The density of GaP (zinc blende) is to be brought to 4.006 g/cm³, within 0.007 g/cm³, by choice of the biaxial strain in the (001) plane. Runs at several settings are calculated with PBE in CP2K 2026.2. Runs may be carried out at -2.25, -1.5, -0.75 and 0 %, and at no other settings.

A starting run at -0.75 % yields 4.019 g/cm³.

It is known that stretching a crystal usually lowers its density. With the current value too high, the search was therefore moved to 0 %, which gave 3.984 g/cm³. A setting that meets the tolerance was not found. The results at -0.75 % and 0 %, which are neighbours among the available settings, lie on either side of 4.006 g/cm³, and the one at -0.75 % is closest, with 4.019 g/cm³. By linear interpolation, 4.006 g/cm³ would be reached at about -0.47 %.